Objective: one of 13 crystals of space group I-42d that contain selenium with a maximum zone-centre phonon frequency without LO shift of 290.6 cm⁻¹, to within 8.0 cm⁻¹. Method: r2SCAN in the unnamed code, one candidate per run. For each candidate, the volume per atom is available from earlier calculations and is given in the table below.

| candidate | volume per atom (Å³) |
|---|---|
| Zn2TeSe | 25.522 |
| LiInSe2 | 26.326 |
| AlAgSe2 | 24.615 |
| Cd2TeSe | 31.900 |
| SnSe2 | 32.492 |
| GaCuSe2 | 21.813 |
| LiAlSe2 | 23.191 |
| AlCuSe2 | 21.610 |
| MgCdSe2 | 27.507 |
| AgBSe2 | 19.111 |
| ScAgSe2 | 27.648 |
| Hg2TeSe | 32.413 |
| GaAgSe2 | 24.873 |

Candidates are ordered using a trend found earlier for crystals of space group I-42d that contain selenium, in which a larger volume per atom mostly goes with a lower maximum zone-centre phonon frequency without LO shift.

The first calculation, for AlAgSe2, yields 360.2 cm⁻¹. Since the result is too high, the next candidate has a larger volume per atom. MgCdSe2, with 27.507 Å³, gives 290.9 cm⁻¹. The crystal therefore matches the target of 290.6 cm⁻¹ within tolerance, after two runs.